### Crystals of three elements selected by Debye temperature

Which of 11 crystals of three elements has a Debye temperature of 340.0 K, to within 20.0 K? The Debye temperature is obtained candidate by candidate from MACE-MPA-0 calculations in MACE. The candidates and their previously known mean atomic mass are as follows.

| candidate | structure | mean atomic mass (u) |
|---|---|---|
| TaMo3N4 | P-6m2 | 65.60 |
| LaAuO2 | Pnnm | 91.97 |
| CoPt3Si8 | Pmmm | 72.40 |
| YCo4Ni | Cmmm | 63.89 |
| Zr3Hf2O10 | C2/m | 52.71 |
| Pb2TeS | P4/mmm | 143.51 |
| FeCoPt | Imm2 | 103.29 |
| Ti2SiGe | Pmn2_1 | 49.11 |
| Mg3ZnO4 | P4/mmm | 25.29 |
| BaTiO3 | R3m | 46.64 |
| PrPd2Sb2 | I4/mmm | 119.45 |

Earlier results for crystals of three elements show that those with a higher mean atomic mass mostly have a lower Debye temperature. This trend guides the choice of candidates.

The initial calculation, for Mg3ZnO4, yields 736.0 K. A result above the target calls for a crystal with a higher mean atomic mass. The next candidate, FeCoPt (103.29 u), gives 349.8 K. This crystal thus meets the target of 340.0 K within the tolerance and ends the search after two runs.